The question is which of 9 crystals of space group Cm that contain phosphorus has a density of 11.0 g/cm³, within 0.1 g/cm³. The density was calculated for one candidate at a time, with SevenNet-l3i5 in SevenNet 0.13.0. The mean atomic mass of each candidate is already known and is listed below.

| candidate | mean atomic mass (u) |
|---|---|
| TaV3P4 | 57 |
| GaIn5As5P | 87 |
| Ta2W2Mo2As5P | 111 |
| Ga2InAsP2 | 65 |
| Al3InSb2AsP | 68 |
| AlGa4SbAs3P | 68 |
| Ga5InSb3AsP2 | 80 |
| Ga3As2P | 65 |
| AlGa5P5N | 45 |

For crystals of space group Cm that contain phosphorus, previous results indicate that the mean atomic mass and the density tend to rise together: where the mean atomic mass is higher, the density is mostly higher as well. This informs the order of candidates.

The calculation for Ga3As2P, the first candidate, gives 4.8 g/cm³. Since the result is below the target, I chose a crystal with a higher mean atomic mass, namely Ta2W2Mo2As5P (111 u), which gave 11.0 g/cm³. This crystal is therefore the one that was sought.